Calculations with PBE in VASP 6.6.1 are used to find the share of Be replaced by Zn that brings the band gap of BeO (wurtzite) to 3.737 eV within 0.500 eV. Only the following settings can be evaluated: 0, 16.7, 50, 83.3 and 100 %.

The first run, at 0 %, gives 7.428 eV. With the first run at the limit of the range giving too high a value, the remaining settings all lie on one side of it. Of these, 50 % is taken next. The result is 2.640 eV.

With the target enclosed by the values at 0 % and 50 %, the search continues at 16.7 %, which yields 4.905 eV. No setting is found. The target of 3.737 eV falls between the results of 16.7 % and 50 %, which are adjacent settings, and neither is within the tolerance. The result for 50 %, 2.640 eV, is the closer of the two. Linear interpolation gives about 34 % as the setting that would meet the target.